**Locating the share of In replaced by Ga at which InAs (zinc blende) attains a target volume per atom**

We determine the share of In replaced by Ga at which the volume per atom of InAs (zinc blende) reaches 24.1 Å³ to within 0.3 Å³, using SCAN+rVV10 calculations in VASP. The search is restricted to the discrete settings 0, 25, 50, 75 and 100 %.

The search begins at 100 %, where the value is 22.5 Å³. Because the first run, performed at the limiting setting, fell short of the target, the search is confined to one side, and 50 % is evaluated next, yielding 25.3 Å³. The last two runs, joined by a straight line, indicate a setting of about 71 %. The nearest available choice is 75 %, returning 23.9 Å³. With 23.9 Å³ at 75 %, the target is met after three runs.

The table below collects every run reported here, in the sequence in which it was performed.

| share replaced (%) | volume per atom (Å³) |
|---|---|
| 100 | 22.5 |
| 50 | 25.3 |
| 75 | 23.9 |